**Band gap of ZrTiO4 (P2_1/m) as a function of biaxial strain in the (100) plane**

Calculations with PBE in Quantum ESPRESSO are used to find the biaxial strain in the (100) plane at which the band gap of ZrTiO4 (P2_1/m) comes to 2.785 eV, allowing a deviation of 0.005 eV. Calculations can be performed only at the following settings: -1.5, -0.75, 0, +0.75 and +1.5 %.

The search begins at 0 %, where the value obtained is 2.824 eV. The value exceeds the target. One run alone does not indicate the direction of change, so a further run follows at +1.5 %, giving 2.771 eV. With the target between the values found at 0 % and +1.5 %, the search continues at +0.75 %, which gives 2.796 eV. For the neighbouring settings +0.75 % and +1.5 %, the results lie on either side of the target of 2.785 eV. Neither is close enough to it. A linear estimate puts the target at about +1.08 %, and the closest of the available settings is +0.75 %, which gives 2.796 eV.